**Screening crystals with the cubic perovskite structure for a target minimum direct gap**

The task is to identify, among 13 crystals with the cubic perovskite structure, a crystal whose minimum direct gap equals 1.641 eV within 0.200 eV. Calculations are performed with PBEsol in Elk 10.4.9 for one candidate at a time. As a preliminary step, the crystal structures had been relaxed with r2SCAN, and these structures were then used unchanged. The following table lists the mean atomic mass of each candidate, which is already known.

| candidate | mean atomic mass (u) |
|---|---|
| BaTiO3 | 46.6 |
| SrHfO3 | 62.8 |
| CaHfO3 | 53.3 |
| RbCaF3 | 36.5 |
| LaLuO3 | 72.4 |
| AgNbO3 | 49.8 |
| SrZrO3 | 45.4 |
| CsCaH3 | 35.2 |
| CsSnBr3 | 98.3 |
| RbMgF3 | 33.4 |
| RbZnF3 | 41.6 |
| CsSnI3 | 126.5 |
| LiCdCl3 | 45.1 |

Since earlier results for crystals with the cubic perovskite structure show a smaller minimum direct gap mostly accompanying a higher mean atomic mass, this relation serves as a guide in the search.

1. For RbZnF3, with which the search opens, the result is 5.143 eV.
2. To bring the value down toward the target, a crystal with a higher mean atomic mass is chosen next: CsSnBr3, at 98.3 u, which gives 0.424 eV.
3. This is too low, so the next candidate should have a lower mean atomic mass. We choose SrHfO3, whose mean atomic mass is 62.8 u, and obtain 3.889 eV.
4. Since the result lies above the target, we turn to a crystal with a higher mean atomic mass, namely LaLuO3 at 72.4 u. It gives 1.517 eV.

Since the value falls inside the tolerance, the search ends here with this crystal as the one sought.